**The strain along the line at right angles to a shortest lattice vector under uniaxial stress at which GeSb2Te3S (single layer) attains a specified film height**

The aim is to find the strain along the line at right angles to a shortest lattice vector under uniaxial stress at which GeSb2Te3S (single layer) attains a film height of 10.98 Å (tolerance 0.01 Å). Calculations with r2SCAN in VASP are used to answer this. Only the settings -3, -1.5, 0, +1.5 and +3 % are accessible to the calculations.

The run at 0 % returns 10.90 Å. A second run is needed to find the direction, the first value being too low. It is made at +3 % and gives 10.85 Å.

The straight line through the previous two results meets the target at about −4.8 %. Taking the nearest available setting, −3 %, the value obtained is 11.04 Å. A straight line through the last two runs reaches the target at about −1.1 %. The nearest available setting, −1.5 %, gives 10.98 Å. The target is thereby reached within the tolerance, which ends the search after a total of four runs.